# Search over biaxial strain in the (010) plane for a target density in Al3Ni2Cu3 (C2/m)

We looked for the biaxial strain in the (010) plane at which Al3Ni2Cu3 (C2/m) has a density of 6.744 g/cm³, to within 0.020 g/cm³, using LDA in CP2K. The possible settings were -1.5, 0, +1.5 and +3 %, and runs were restricted to these.

A first run was made at 0 % and gave 6.862 g/cm³. Because stretching a crystal usually lowers its density and the last result was too high, the next setting followed directly: +1.5 %. Its run gave 6.740 g/cm³.

The value was within the tolerance, so we stopped after two runs. Exactly 6.744 g/cm³ would lie at about +1.45 %, interpolated between the runs.